The task was to determine at which biaxial strain in the (001) plane BaNaZrBiO6 (F-43m) has a volume per atom of 15.3 Å³ to within 0.1 Å³. I answered it with PBE runs in GPAW. I can only run calculations at the following settings: -2.4, -1.2, 0, +1.2 and +2.4 %.

At -1.2 %, the first result was 14.5 Å³. The last value was too low. Because stretching a crystal usually gives it more volume, I chose +1.2 % for the next run, and it gave 15.0 Å³. The linear estimate from the two latest runs is +2.6 %. Taking the nearest setting, +2.4 %, I obtained 15.3 Å³. The result lies within the tolerance of the target, so no further runs are needed.